The question is at which biaxial strain in the (0001) plane the minimum direct gap of TiMnO3 (R3c) reaches 0.81 eV, within 0.01 eV. Calculations with PBEsol in GPAW answer it. Runs are available only at the following settings: -2.25, -1.5, -0.75 and 0 %.

At 0 % the result is 0.85 eV. The opening run used the extreme setting at one end. Its value lay above the target. The remaining candidates all lie on one side of it. Of these, −1.5 % comes next. It yields 0.73 eV. A linear estimate from the last two runs puts the target near −0.50 %. The run is made at −0.75 %, the closest setting. The result is 0.79 eV. The settings −0.75 % and 0 % are neighbours among those available. The target of 0.81 eV lies between their results. Neither result is within the tolerance. The closer of the two is −0.75 %, with 0.79 eV. A straight line between the two results reaches the target at about −0.50 %.